This section reports on a search among 10 crystals of space group C2/m that contain tellurium for one with a mean nearest-neighbour distance of 2.740 Å, with a tolerance of 0.030 Å. Each candidate is calculated in turn with MACE-MPA-0 in MACE.

Each candidate's mean atomic mass, known beforehand, is given in the following table.

| candidate | mean atomic mass (u) |
|---|---|
| Pb8TeSe7 | 146 |
| CdPb3Te4 | 156 |
| Sc2Ge3Te3Se3 | 84 |
| ZnCd5Te6 | 116 |
| Mn3CoTe4 | 92 |
| CdPbTe2 | 144 |
| Ge3SnTe2Se2 | 94 |
| Ca4TeCI2 | 69 |
| Na2Cu2TeO6 | 36 |
| Sb4TeSeO4 | 76 |

For crystals of space group C2/m that contain tellurium, a higher mean atomic mass has mostly been accompanied by a larger mean nearest-neighbour distance in earlier results. This relation is used to direct the search.

The search started from Na2Cu2TeO6, for which the calculated mean nearest-neighbour distance is 2.041 Å. As the value is too low, the search moved to a higher mean atomic mass, taking ZnCd5Te6 (116 u). The outcome was 2.845 Å. The last two results, taken on a straight line, point to a mean atomic mass of approximately 106 u. This is best matched among the remaining crystals by Ge3SnTe2Se2, with 94 u. The result was 2.889 Å. For Ge3SnTe2Se2, the rule of thumb did not hold: the result moved away from the target. Evidently more than the mean atomic mass is involved, and the search proceeds. Since the value exceeds the target, the next candidate was chosen with a lower mean atomic mass. This is Sb4TeSeO4, at 76 u, and the result was 2.360 Å. Joining the last two results by a straight line gives a mean atomic mass of about 89 u for the target. Among those left, Mn3CoTe4 (92 u) is nearest, and its result was 2.749 Å. This crystal meets the requirement, and the search is accordingly closed.